ZrHf3O8 (P-4m2): choosing the biaxial strain in the (100) plane to obtain a given effective electron mass

To find the biaxial strain in the (100) plane that brings the effective electron mass of ZrHf3O8 (P-4m2) to 0.852 mₑ within 0.006 mₑ, a series of PBEsol calculations was run in GPAW. Calculations are, however, available only at -1.6, -0.8, 0, +0.8 and +1.6 %, so the answer must be drawn from these settings alone.

The first run, at 0 %, gives 0.898 mₑ.
As the value is above the target and the direction is not yet known, a second point is taken at -1.6 %, giving 0.848 mₑ.
As this is within the tolerance of the target, the search is complete, having required two runs in all.